# A crystal with a chosen ionisation energy from among films that contain bismuth

Among 12 films that contain bismuth, we look for one whose ionisation energy comes to 3.1 eV within 0.2 eV, calculating the ionisation energy with r2SCAN in the unnamed code for one candidate after another.

Previous calculations have already established the mean nearest-neighbour distance of the candidates, and these values are listed here.

| candidate | crystal structure | film | mean nearest-neighbour distance (Å) |
|---|---|---|---|
| Ga5Bi3Sb2(110) | – | 11 Å, Sb at the surface | 2.70 |
| AlInBiAs(11-20) | R3m | 6.7 Å | 2.57 |
| CuBiTeO(100) | P4/nmm | 10.0 Å | 2.36 |
| AlBiO3(11-20) | R3c | 5.4 Å | 1.87 |
| Bi2SeO6(110) | Ccce | 8.0 Å | 1.89 |
| Bi2SO2(001) | Pnnm | 5.7 Å | 2.25 |
| Na3Bi(110) | Fm-3m | 16.1 Å | 3.18 |
| GaBiTeO6(11-20) | P312 | 7.8 Å | 1.92 |
| CaZnBiF(100) | P4/nmm | 8.4 Å | 2.45 |
| BiVO4(100) | I4_1/amd | 7.3 Å | 1.79 |
| Sr2Ca2Bi2O(100) | Imm2 | 9.6 Å | 2.72 |
| MoBiF6(10-10) | R-3 | 4.9 Å | 2.07 |

Earlier results for films that contain bismuth show that those with a larger mean nearest-neighbour distance mostly have a lower ionisation energy. This guides the choice among the candidates.

The search starts with Bi2SeO6(110), and the result is 6.9 eV. This is too high, so a crystal with a larger mean nearest-neighbour distance comes next: Sr2Ca2Bi2O(100), whose mean nearest-neighbour distance is 2.72 Å. It gives 3.0 eV. The value lies within the tolerance, so this is the crystal the search was meant to find.